The aim is to find the biaxial strain in the (010) plane that brings the strain normal to the plane of Al3Ga3P4N2 (Cm) to -0.76 %, within 0.09 %. Each run is an LDA calculation in VASP. For reference, the available settings are -1.6, -0.8, +0.8 and +1.6 %, and no others.

A first run is made at -0.8 %. The result is 0.64 %. The value so far is too high. Since a crystal that is stretched in a plane usually gets thinner across it, the next run moves to +1.6 %, which gives -1.00 %. Between -0.8 % and +1.6 % the value passes the target, so +0.8 % is tried next and gives -0.54 %. Between +0.8 % and +1.6 %, two adjacent settings, the result passes the target of -0.76 % without landing within the tolerance. The nearer one is +0.8 %, which gives -0.54 %. A linear estimate places the target at about +1.18 %.

Below, the runs described in this text are set out in the order they were done.

| strain (%) | normal strain (%) |
|---|---|
| -0.8 | 0.64 |
| 1.6 | -1.00 |
| 0.8 | -0.54 |